In this example we had 13 films that contain cadmium and wanted to find one with an ionisation energy of 6.151 eV, within 0.060 eV. We calculated the ionisation energy with HSEsol in VASP 6.6.1, one candidate at a time. As a first step, done beforehand, the crystal structures had been relaxed with PBEsol. Earlier calculations had given us the band gap for each candidate. The table below lists them.

```
candidate            crystal structure                     film  band gap (eV)
V2CdO6(010)                       C2/m                    7.1 Å           3.60
Cd2HgTe2Se(11-20)                 P3m1                    6.8 Å           1.89
Cd3Hg2Ge5N10(11-20)                  –   8 Å, Hg at the surface           0.92
Zn3CdO4(11-20)                    P3m1                    6.6 Å           2.57
HgCdTe2(100)                    Pmn2_1                    6.9 Å           2.11
Cd3TeSe2(11-20)                   P3m1                    8.8 Å           2.12
CdHgTeSe(11-20)                    R3m                    6.7 Å           1.81
CdO(11-20)                    wurtzite                    7.3 Å           1.87
ZnCdHgTe3(11-20)                  P3m1                    6.7 Å           2.00
SrCd2As2(0001)                   P-3m1                    7.3 Å           1.03
Sr3Cd2S5(001)                        –  15 Å, Cd at the surface           1.19
Cd2HgSeS2(11-20)                  P3m1                    6.3 Å           2.23
CdHgSeS(11-20)                     R3m                    6.4 Å           1.96
```

From earlier results we knew that, for films that contain cadmium, the ionisation energy mostly rose with the band gap. So when we needed a higher ionisation energy, we looked at candidates with a larger band gap.

We started with ZnCdHgTe3(11-20). Its ionisation energy was 5.643 eV. Since the value was too low, the next candidate needed a larger band gap. We took Cd2HgSeS2(11-20) (2.23 eV), which gave 6.261 eV. From a linear estimate through the last two points, the target lay near a band gap of 2.19 eV. The nearest candidate left was Cd3TeSe2(11-20), with 2.12 eV. Its result was 6.130 eV. The value lay within the tolerance, so this crystal was the one, and the search was complete after three runs.